Which of the single layers has the wanted band gap?

Which of 13 single layers has a band gap of 1.078 eV, within 0.080 eV? We calculate the band gap with r2SCAN+SOC in the unnamed code, one candidate at a time. The mean nearest-neighbour distance of each candidate is known from earlier calculations and is listed in the table below.

```
candidate  mean nearest-neighbour distance (Å)
NbSnS4                                    2.51
ZrSnTe4                                   2.92
NbReS4                                    2.40
WMoO6                                     1.77
ZrSnSe4                                   2.70
WSn3SeS7                                  2.49
ZrHfSnSe6                                 2.69
PbF4                                      2.03
MgSiSe3                                   2.52
Sn2SbPCl2                                 2.44
Au2SO4                                    1.64
Sn2AsPCl2                                 2.41
In2Te3                                    2.93
```

We can use a trend from earlier results for single layers: those with a larger mean nearest-neighbour distance mostly show a smaller band gap.

NbReS4 is the first candidate. Its result is 1.189 eV.

Because the last result is too high, the next choice is Sn2SbPCl2, a crystal with a larger mean nearest-neighbour distance (2.44 Å). It gives 1.042 eV.

This crystal therefore meets the target of 1.078 eV, and the search is complete.